The question is at which number of layers the ionisation energy of WSe2 (P6_3/mmc) reaches 5.114 eV, within 0.010 eV. We answer it with r2SCAN+rVV10 calculations in VASP. The crystal structures were relaxed beforehand with rVV10, a different method from the one used here. Only 1, 2, 3 and 4 layers are possible settings for a run here.

Run one, at 2 layers: 5.229 eV. That is too high. One run does not tell us which way to go, so we try 4 layers next and get 5.107 eV. That is inside the tolerance. No further runs are needed.